This example shows how to search for the biaxial strain in the (0001) plane that brings the volume per atom of CdHgTeS (P3m1) to 30.24 Å³, within 0.04 Å³. Each run is a PBEsol calculation in VASP 6.6.1. Each calculation has to use one of the settings listed here: -0.8, 0, +0.8 and +1.6 %.

The first run, at +0.8 %, gives 29.97 Å³. With the value currently too low, we can use the fact that stretching a crystal usually gives it more volume. This points us to +1.6 %, which gives 30.25 Å³. The result is close enough to the target value of 30.24 Å³, so no further runs are needed. For the record, interpolation between the runs puts exactly 30.24 Å³ at about +1.571 %.